### Choosing the biaxial strain in the (001) plane that gives Zn8Te3Se3S2 (Pm) a wanted band gap

This search concerns Zn8Te3Se3S2 (Pm) and its band gap. The target is 0.829 eV, with a tolerance of 0.020 eV. The setting to vary is the biaxial strain in the (001) plane, and the runs use GLLB-SC in GPAW. The structures used here were not relaxed with the same method. Their relaxation had been done with PBE. Calculations are available only at -4.5, -3, -1.5 and 0 %.

The first run is at 0 %. It gives 1.056 eV.
With the starting setting at the edge of what is available and its result above the target, the search can only proceed in one direction. It moves to -1.5 %, where the calculation returns 0.964 eV.
By a linear estimate, the target lies at about -3.7 %. We take the nearest available setting, -3 %. The result is 0.833 eV.
This value is close enough to 0.829 eV. The search ends after three runs.